Adjusting the volume per atom of ZnO (wurtzite) by varying the biaxial strain in the (0001) plane

The aim of this experiment is to find the biaxial strain in the (0001) plane at which ZnO (wurtzite) has a volume per atom of 12.01 Å³, with a tolerance of 0.02 Å³. The runs use PBEsol in VASP 6.6.1. Calculations are available only at the following settings: 0, +1.2, +2.4 and +3.6 %.

A first calculation at +3.6 % returns 12.23 Å³.

The present result is too high, and stretching a crystal usually gives it more volume. This points to +2.4 % as the next setting. There the value comes out at 12.12 Å³.

Assuming a straight-line dependence through the last two runs, the target would be met at about +1.2 %. At +1.2 %, the nearest available setting, the result is 12.00 Å³.

The result lies close enough to the target of 12.01 Å³, and the search stops after three runs.

The table below lists all runs described above, in the order in which they were carried out.

```
strain (%)  volume per atom (Å³)
3.6                        12.23
2.4                        12.12
1.2                        12.00
```